### Matching a set volume per atom among crystals of space group Amm2 that contain boron

Target: a volume per atom of 11.1 Å³, within 0.1 Å³, among 13 crystals of space group Amm2 that contain boron. Calculations run one candidate at a time, with LDA in VASP 6.6.1. For guidance, the known mean atomic mass of all candidates:

| candidate | mean atomic mass (u) |
|---|---|
| Rh3OsB8 | 48.8 |
| NiCuBC | 36.3 |
| FePdB2 | 46.0 |
| FeNiB2 | 34.0 |
| Ru3OsB8 | 48.3 |
| NbWB2 | 74.6 |
| Ni2BC | 35.1 |
| HfWB2 | 96.0 |
| CoNiB2 | 34.8 |
| CoCuBC | 36.3 |
| CrWB2 | 64.4 |
| GaB3P2N2 | 24.0 |
| CuRuBC | 46.9 |

The choice follows earlier results for crystals of space group Amm2 that contain boron: those with a higher mean atomic mass mostly have a larger volume per atom as well. The first candidate is FePdB2. Its volume per atom comes out as 8.8 Å³. To raise the result, the next crystal has a higher mean atomic mass: HfWB2, at 96.0 u. Its calculation gives 11.1 Å³. Found after two runs: this crystal is within the tolerance of the target value.